# Finding a crystal with a target elastic constant C13 among crystals of space group P4/mmm

Out of 14 crystals of space group P4/mmm, which has an elastic constant C13 of 33.3 GPa, within 6.0 GPa? I computed candidates one after another with PET-MAD-S 1.6 in UPET. Earlier calculations give the formation energy of each candidate:

| candidate | formation energy (eV/atom) |
|---|---|
| AlMo3 | -0.036 |
| CsKF2 | -2.857 |
| KBr2Cl | -1.198 |
| NbPtRh2 | -0.668 |
| LuGaIn2 | -0.431 |
| HfNbCN | -1.279 |
| CsRbMg2F6 | -3.520 |
| ScBN2 | -0.096 |
| LaSnPb2 | -0.576 |
| LaSc2S4Cl | -2.229 |
| CdHgS2 | -0.420 |
| Cs2CuBiI6 | -1.045 |
| InPt6As | -0.229 |
| GaBiN2 | 0.669 |

Earlier results for crystals of space group P4/mmm show that a higher formation energy mostly goes with a higher elastic constant C13, which guides the choice here.

I started with HfNbCN. Its elastic constant C13 comes out as 91.6 GPa.

Too high. A lower formation energy should help, so LaSc2S4Cl (-2.229 eV/atom) comes next and yields 34.9 GPa.

This crystal fits, so the search stops.